# Finding a match for a specified longitudinal speed of sound among crystals of space group C2/m

The goal was to identify which of 11 crystals of space group C2/m has a longitudinal speed of sound of 4.876 km/s to within 0.200 km/s. For this purpose, the longitudinal speed of sound was calculated with PET-OMat-S in UPET, one candidate after another. Each candidate's mean atomic mass was known beforehand and is given in the table below.

```
candidate   mean atomic mass (u)
GaSbO4                     42.58
LiCrS2                     30.76
TaW2Mo                    161.15
Co2IrRu                   102.79
CrWB8                      32.23
Ti3V3C2N4                  31.37
Zr2Hf3C5                   77.80
Hf2Nb3C2N3                 70.17
Cu3Ir                      95.71
V3CN2                      32.14
Sc5GaN6                    31.55
```

Earlier results for crystals of space group C2/m link a higher mean atomic mass to a lower longitudinal speed of sound in most cases, and this tendency served as a guide in choosing among them.

We began with Zr2Hf3C5, for which the calculation yields 6.635 km/s.

This is above the target, so we turned to a crystal with a higher mean atomic mass, namely Co2IrRu (102.79 u), which gives 5.442 km/s.

As the value lies above the target, the search continued with TaW2Mo, which has a higher mean atomic mass of 161.15 u and gives 4.916 km/s.

The crystal thus meets the target of 4.876 km/s within the tolerance and is the one the search was aimed at.